The task is to find a crystal with a density of 3.44 g/cm³, within 0.20 g/cm³, among 13 crystals of space group R-3m. Calculations run one by one with PBE in VASP.

The mean atomic mass is already known for every candidate:

| candidate | mean atomic mass (u) |
|---|---|
| Mg2B3 | 16 |
| WTe3Cl2 | 106 |
| NaB6 | 13 |
| Si3C4 | 19 |
| LaB6 | 29 |
| Ga2InO | 68 |
| CsB3H2 | 28 |
| MgSiC2 | 19 |
| SrTi2O4 | 35 |
| Ga2SnO3 | 51 |
| Ti3Al | 43 |
| SbS2 | 62 |
| Pd | 106 |

Among crystals of space group R-3m, a higher mean atomic mass mostly goes with a higher density. This is known from earlier results. The search uses it to pick candidates.

1. First: SbS2. Result: 4.09 g/cm³.
2. That is too high. Next comes a crystal with a lower mean atomic mass: Ga2SnO3, at 51 u. It gives 5.87 g/cm³.
3. The rule of thumb fails for Ga2SnO3. Other factors besides the mean atomic mass matter. The search continues. Being above the target, this calls for a lower mean atomic mass. The next candidate is therefore Si3C4, whose mean atomic mass of 19 u leads to 2.94 g/cm³.
4. Linear estimate from the last two results: mean atomic mass of about 24 u. Nearest remaining candidate: CsB3H2, 28 u. Result: 3.48 g/cm³.

The target was 3.44 g/cm³. This crystal meets it. No further candidates are needed.